Which of the films that contain rhodium has the wanted density of states near the Fermi level

Among 11 films that contain rhodium, which one has a density of states near the Fermi level of 1.26 states/eV per atom to within 0.06 states/eV per atom? We calculate the density of states near the Fermi level with PBE in the unnamed plane-wave code, taking one candidate at a time.

We begin from the mean nearest-neighbour distance of the candidates, taken from earlier calculations and given in the table that follows.

```
candidate,crystal structure,film,mean nearest-neighbour distance (Å)
CuPdRh(0001),–,"14 Å, Cu at the surface",2.649
Co3Ag2Rh(11-20),–,"8 Å, Rh at the surface",2.503
Co4NiRh2(100),Imm2,6.5 Å,2.435
NiPdRh(0001),–,"14 Å, Ni at the surface",2.611
Pd2Rh(0001),CdI2 type,13.5 Å,2.730
Co2Pt3Rh(101),P4/mmm,10.6 Å,2.577
Al2CoRh(110),P4/mmm,6.2 Å,2.488
Rh5Ir(100),C2/m,19.9 Å,2.687
Al5Cu3Rh2(010),Cm,4.1 Å,2.471
Pd5Rh(10-10),–,"14 Å, Rh at the surface",2.702
CoRh(11-20),WC type,4.0 Å,2.409
```

The search is guided by a trend seen in earlier results for films that contain rhodium, namely that those with a larger mean nearest-neighbour distance mostly also have a higher density of states near the Fermi level.

1. For Pd2Rh(0001), the first candidate, the calculation yields 2.14 states/eV per atom.
2. Too high. Following the rule of thumb, we move to a smaller mean nearest-neighbour distance and calculate Co2Pt3Rh(101) (2.577 Å), which gives 1.40 states/eV per atom.
3. Since the value is too high, we choose Co3Ag2Rh(11-20), which has a smaller mean nearest-neighbour distance of 2.503 Å. The calculation yields 1.26 states/eV per atom.

This value lies within the tolerance of the target, so this crystal is the one we were looking for.